The pressure at which Pb2TeSe (R-3m) attains a given lattice parameter a

Which pressure brings the lattice parameter a of Pb2TeSe (R-3m) to 4.45 Å, within 0.01 Å, was established by successive PET-MAD-S 1.6 calculations with UPET. Only the settings 0, 0.5, 1 and 2 GPa can be examined, as the runs are restricted to these values.

At 0 GPa, the initial run yields 4.51 Å.

Because pressure usually shortens the lattice parameters, a result that is too high points to the side of the range where 1 GPa lies, and the run at that setting gave 4.48 Å.

A linear estimate based on the two most recent runs places the target near 2.00 GPa, so the next calculation is made at 2 GPa, the closest available setting. It yields 4.45 Å.

This lies within the tolerance, and the search ended there.